From 11 crystals of three elements, a crystal with a bulk modulus of 125.0 GPa, within 6.0 GPa, was sought. Each candidate was calculated individually with PET-OMat-S in UPET. Earlier calculations had given the volume per atom of every candidate. These values are collected in the following table.

| candidate | volume per atom (Å³) |
|---|---|
| AlNi2Mo (Heusler) | 12.868 |
| TiGa2Ag (Heusler) | 16.767 |
| Ba4Si7Ge (C2) | 26.177 |
| KNa2Cl3 (Immm) | 26.372 |
| Si8GeC7 (Pm) | 11.517 |
| RbPbBr3 (cubic perovskite) | 42.813 |
| Ge2Sn3Pb (Imm2) | 33.283 |
| Mn3ZnTe4 (P-43m) | 31.647 |
| FePdRh2 (P4mm) | 13.996 |
| HfSiS (P4/nmm) | 16.718 |
| ZrGe5Pb4 (I-4) | 32.824 |

Earlier results for crystals of three elements showed that those with a larger volume per atom mostly had a lower bulk modulus. This guided the choice of candidates.

The initial candidate, ZrGe5Pb4, gave a bulk modulus of 39.2 GPa. Since the value fell short of the target, the next candidate had a smaller volume per atom. This was TiGa2Ag (16.767 Å³), which gave 87.7 GPa. The result was too low, so a crystal with a smaller volume per atom was chosen next: Si8GeC7, with a volume per atom of 11.517 Å³. It gave 177.1 GPa. A linear estimate from the two most recent results put the target near a volume per atom of 14.577 Å³. The closest remaining candidate was FePdRh2, with 13.996 Å³, which yielded 170.1 GPa. The value was above the target. A crystal with a larger volume per atom, HfSiS at 16.718 Å³, was calculated next and yielded 131.5 GPa. The search ended without a match. From the results obtained and the rule that guided the search, the volume per atom of the wanted crystal was expected to lie between 16.718 Å³ and 16.767 Å³, but none of the untried candidates fell in that range. The closest result was that of HfSiS, at 131.5 GPa.